# Search over share of P replaced by C for a chosen longitudinal speed of sound of MoP (WC type)

For MoP (WC type), the share of P replaced by C is varied until the longitudinal speed of sound reaches 7.47 km/s within 0.06 km/s. Each run is a PET-OMAD-S calculation in UPET. Results are available for 0, 33.3, 66.7 and 100 %, and nowhere in between.

The first run, at 66.7 %, gives 7.91 km/s.

The value is above the target. With only one run, the direction is not yet known, so 100 % is tried next and gives 8.29 km/s.

Drawing a straight line through the last two results puts the target near 28 %. The closest setting on offer, 33.3 %, gives 7.45 km/s.

This is within the tolerance, so the search ends here.

The table below lists every run described above, in the order in which they were made.

| share replaced (%) | longitudinal speed of sound (km/s) |
|---|---|
| 66.7 | 7.91 |
| 100 | 8.29 |
| 33.3 | 7.45 |